Using PBE in GPAW 26.7.0, we calculate the ionisation energy of 13 films that contain antimony one by one until a value of 4.86 eV, within 0.04 eV, turns up. The crystal structures had been relaxed with LDA before these calculations.

For each candidate, the band gap from earlier calculations is listed here.

```
candidate	crystal structure	film	band gap (eV)
Ga2SbP(11-20)	–	8 Å, Sb at the surface	0.88
Ga4BiSbP2(11-20)	–	8 Å, Bi at the surface	0.83
AlGaSbAs(11-20)	R3m	4.1 Å	1.49
ZnSnSb2(110)	I-42d	4.4 Å	0.48
Ga3SbP2(11-20)	P3m1	4.0 Å	1.64
Al4SbAs3(10-10)	–	14 Å, Sb at the surface	0.67
LiZnSb(11-20)	P6_3mc	6.5 Å	0.31
Si15Sb2N18(0001)	–	7 Å, Sb at the surface	1.58
In3SbP2(110)	–	12 Å, Sb at the surface	0.42
GaBSbAs(11-20)	R3m	3.8 Å	1.18
AlGa2Sb3(11-20)	P3m1	4.3 Å	1.15
Al2Ga2In2SbAs5(11-20)	–	8 Å, Sb at the surface	1.02
ZnCdSb3I(010)	Cc	5.0 Å	0.87
```

The choice is guided by earlier results for films that contain antimony, where a larger band gap mostly went along with a higher ionisation energy.

First up is Al4SbAs3(10-10), which gives 4.25 eV. Because the result is too low, AlGaSbAs(11-20) is calculated next. Its band gap of 1.49 eV is larger, and it yields 5.16 eV. A linear estimate based on the last two results gives a band gap of about 1.22 eV. The closest remaining candidate, GaBSbAs(11-20) with 1.18 eV, gives 4.97 eV. A straight line through the last two results puts the target at a band gap of about 1.00 eV. Of the remaining candidates, Al2Ga2In2SbAs5(11-20) comes closest, with 1.02 eV, and gives 4.81 eV. From the last two results, a linear estimate places the target at a band gap of about 1.07 eV. Among the candidates left, AlGa2Sb3(11-20) with 1.15 eV is nearest. It gives 4.89 eV. That matches the target within the tolerance. This crystal is the one we were looking for.